Calculations with LDA in VASP are used to find the share of P replaced by As at which the lattice parameter c of TaWMoP3 (Amm2) matches 8.74 Å, with a tolerance of 0.01 Å. Runs were possible at 0, 33.3, 66.7, 83.3 and 100 % only, and the discussion below is confined to these settings.

Beginning at 33.3 %, the first run returns 8.66 Å.

The result is too low. Since one run alone does not indicate the direction in which to proceed, a further calculation follows at 83.3 %, which yields 8.79 Å.

A linear estimate based on the last two runs places the target near 64 %. The closest setting that can be used is 66.7 %, and there the result is 8.74 Å.

This is sufficiently close to the target value of 8.74 Å, and the search ends here.